## Finding a crystal with a given effective electron mass among crystals of space group Amm2

The aim was to find, among 13 crystals of space group Amm2, a crystal with an effective electron mass of 0.323 mₑ within 0.040 mₑ. Calculations used PBEsol in GPAW 26.7.0, one candidate after another.

We list below the minimum direct gap of each candidate. The values come from earlier calculations.

```
candidate	minimum direct gap (eV)
CaZnCd2O4	0.511
YVPb2O6	2.570
Al2Ga2SbAs3	0.338
BaCaZr2O6	3.651
Na2LiS3	1.518
BaCaTi2O6	2.465
Zn2Cd2Te2SeS	0.453
BaCaHf2O6	3.938
VTlF8	2.095
BaTi2PbO6	2.436
HfPbO3	2.756
KScZr2O6	3.756
CaCdS2O8	4.088
```

The choice of candidates followed a trend from earlier results for crystals of space group Amm2. In these, the minimum direct gap and the effective electron mass mostly rise together.

The first candidate is BaCaZr2O6. Its effective electron mass is 0.734 mₑ.

The value is too high. The next candidate, BaTi2PbO6, has a smaller minimum direct gap of 2.436 eV and gives 0.755 mₑ.

The result for BaTi2PbO6 runs against the expected trend. So the minimum direct gap does not fully determine the outcome. To lower the result, we chose Na2LiS3, whose minimum direct gap is smaller (1.518 eV). This gives 0.331 mₑ.

The result lies within the tolerance. This crystal is the one sought for a target of 0.323 mₑ, found after three runs.